Using PET-OMat-S in UPET 0.3.1, I look for the biaxial strain in the (001) plane at which Hf3VCN3 (I4mm) reaches an in-plane stress of -5.830 GPa, within 0.600 GPa. The settings I can compute are limited to -1, -0.5, +0.5 and +1 %.

At +1 %, the result is 5.264 GPa. My current result is too high, and more stretching needs more tensile stress. I therefore chose +0.5 % and obtained 2.709 GPa. The linear estimate from the last two runs is about -1.17 %. I run the closest setting, -1 %, and get -5.900 GPa. -1 % gives -5.900 GPa, which is close enough to -5.830 GPa. That completes the search in three runs.